This entry searches 11 films with (11-20) faces for one with an ionisation energy of 4.734 eV, within 0.100 eV. Candidates are calculated one by one with PBEsol in SIESTA. Relaxation of the structures was done earlier, with PBE.

The band gap of each candidate is known from earlier calculations. The table lists them.

| candidate | crystal structure | film | band gap (eV) |
|---|---|---|---|
| AlGa2Sb3(11-20) | P3m1 | 8.8 Å | 0.76 |
| SrCd2Sb2(11-20) | P-3m1 | 9.6 Å | 0.74 |
| BaMnO3(11-20) | P6_3/mmc | 5.8 Å | 0.29 |
| Mg2SeS(11-20) | P3m1 | 10.3 Å | 2.96 |
| CdSnS3(11-20) | R-3 | 9.9 Å | 1.19 |
| In4P3N(11-20) | R3m | 6.1 Å | 0.57 |
| ZrSiC2(11-20) | R3m | 9.9 Å | 0.74 |
| Ge2SnTe2Se(11-20) | P3m1 | 6.3 Å | 0.66 |
| CsKPtBr3Cl3(11-20) | R3m | 3.7 Å | 1.83 |
| MgSiO3(11-20) | R3c | 7.3 Å | 3.46 |
| Si2GeSn(11-20) | R3m | 6.2 Å, H-capped | 1.42 |

In earlier data on films with (11-20) faces, candidates whose band gap is larger mostly also have an ionisation energy that is higher. The next pick relies on this.

First candidate: BaMnO3(11-20), with 3.822 eV.

The result is below the target. Si2GeSn(11-20) has a larger band gap (1.42 eV) and is tried next. It gives 4.728 eV.

This is the one that was looked for, with the target of 4.734 eV met.